The search covers 8 films that contain tin and looks for a surface energy of 0.801 J/m² within 0.030 J/m². Each candidate is calculated in turn with MACE-MPA-0 in MACE 0.3.16.

Each candidate's mean nearest-neighbour distance, as obtained in earlier calculations, is given here.

```
candidate        crystal structure    film  mean nearest-neighbour distance (Å)
ZnSnO3(100)                   C2/m  12.6 Å                               1.9854
InPdSn(11-20)                 P3m1   8.6 Å                               2.6793
SnSe(110)                rock salt   8.4 Å                               2.7974
HfSnO4(100)                   C2/m  10.5 Å                               2.0683
SnPb2Se3(11-20)              P-3m1   4.3 Å                               2.8103
BaAg2SnS4(001)                I222  12.5 Å                               2.5489
CaSnO3(0001)                   R-3  20.3 Å                               2.1259
CoSn2(101)                  I4/mcm   4.2 Å                               2.6120
```

In earlier results on films that contain tin, mean nearest-neighbour distances and surface energies mostly move in opposite directions, a larger mean nearest-neighbour distance going with a lower surface energy. The search relies on this.

1. SnSe(110) comes first and gives 0.154 J/m².
2. The result lies below the target, so the search moves to a smaller mean nearest-neighbour distance. CaSnO3(0001), at 2.1259 Å, gives 0.875 J/m².
3. Too high. A candidate with a larger mean nearest-neighbour distance is next, CoSn2(101) (2.6120 Å), which gives 0.799 J/m².

This crystal is the match, found after three runs.